Searching crystals that contain hafnium for a target mean nearest-neighbour distance

The aim is to find, among 10 crystals that contain hafnium, one with a mean nearest-neighbour distance of 2.1180 Å to within 0.0100 Å. Each candidate was calculated in turn with SevenNet-l3i5 in SevenNet 0.13.0. For all candidates the mean atomic mass is already available:

```
candidate                  mean atomic mass (u)
HfTi2VO8 (Pmmm)                              38
HfMoSiC (R3m)                                79
Zr6HfTiN8 (P2/m)                             55
HfV3O8 (Pmmm)                                38
ZrHfNb2MoN5 (Imm2)                           62
HfGeO3 (cubic perovskite)                    60
HfSi4GeN8 (Pm)                               34
Sr3ZrHfO7 (I4mm)                             54
ZrHfO4 (P2_12_12_1)                          56
Hf2SN2 (Immm)                                83
```

For crystals that contain hafnium, earlier results show that a higher mean atomic mass mostly goes with a larger mean nearest-neighbour distance. The choice of candidate follows this.

1. First up is HfSi4GeN8: its mean nearest-neighbour distance comes out at 1.7696 Å.
2. Since the value falls short, we chose ZrHfNb2MoN5, with a higher mean atomic mass of 62 u, and obtained 2.2038 Å.
3. From the last two runs, a linear estimate points to a mean atomic mass of about 56 u. ZrHfO4, with 56 u, is closest among the rest and yields 2.1186 Å.

This meets the target of 2.1180 Å, so it is the crystal in question.